**Data on crystals that contain platinum: selection by density**

A crystal with a density of 11.2 g/cm³, to within 0.4 g/cm³, is to be found among 10 crystals that contain platinum. Each candidate is calculated in turn with r2SCAN in VASP 6.6.1. The mean atomic mass of each candidate is already known and is listed below.

| candidate | mean atomic mass (u) |
|---|---|
| NbPt (Pmma) | 144 |
| Rb2PtI6 (Fm-3m) | 125 |
| Co4Pt5 (I4/mmm) | 135 |
| Ta4PtSnC4 (P3m1) | 109 |
| GaPt6As (P4/mmm) | 164 |
| AlCu2Pt (R3m) | 87 |
| Ta6PtRh (P4/mmm) | 173 |
| AgPt (CsCl type) | 151 |
| Al6CuPt3Rh2 (Cmmm) | 85 |
| Al3Pt (P6_3/mmc) | 69 |

A trend known from earlier results for crystals that contain platinum was used: a higher mean atomic mass mostly goes with a higher density. The first candidate is AgPt, and its density comes out as 15.5 g/cm³. With the result too high, Ta4PtSnC4 is taken next, as its mean atomic mass of 109 u is lower. It gives 11.4 g/cm³. The target 11.2 g/cm³ is thereby met, so this crystal was taken as the one looked for.